Selecting from crystals that contain zinc by longitudinal speed of sound

The aim is to find which of 14 crystals that contain zinc has a longitudinal speed of sound of 4.20 km/s, within 0.10 km/s. The longitudinal speed of sound is calculated for one candidate at a time with PBEsol in VASP. The candidates and their known mean atomic mass are as follows.

| candidate | mean atomic mass (u) |
|---|---|
| ZnSn3Te4 (Pm-3m) | 116.5 |
| K4ZnP2 (R-3m) | 40.5 |
| MgZn8CdO10 (P3m1) | 41.0 |
| Mg4ZnO5 (I4/mmm) | 24.3 |
| Zn6Se5S (P31m) | 68.3 |
| Zn3SiGe2N6 (C2/m) | 37.8 |
| Zn2GeSnN4 (Pc) | 47.3 |
| Li4MgZn3As4 (P-43m) | 45.7 |
| MgZnSeS (P3m1) | 50.2 |
| ZnO (P4_2/mnm) | 40.7 |
| ZnCuS2 (P-4m2) | 48.3 |
| MgZnAl4Se8 (F-43m) | 59.2 |
| Zn4TeSe3 (Amm2) | 78.3 |
| ZnCdCu2O4 (P4/mmm) | 46.1 |

The candidates are crystals that contain zinc. For such crystals that contain zinc, earlier results link a higher mean atomic mass with a lower longitudinal speed of sound in most cases. The choice relies on this link.

Starting with ZnSn3Te4, the result is 3.60 km/s.

The result is too low, so the next candidate has a lower mean atomic mass: Zn4TeSe3, at 78.3 u. It gives 4.22 km/s.

Zn4TeSe3 meets the target with 4.22 km/s, after two runs in total.